Runs with HSE06 in the unnamed plane-wave code are used to find the share of Cr replaced by Mo at which NbCr2 (cubic Laves) reaches a mean nearest-neighbour distance of 2.77 Å. A deviation of up to 0.01 Å is accepted. We can run at 0, 25, 50, 75 and 100 %. No other settings are possible.

At 50 %, the first run yields 2.63 Å.

This lies below the target. A second run at 100 % should show which way to go. It yields 2.77 Å. This is within the tolerance of the target, 2.77 Å. The search ends here, after two runs.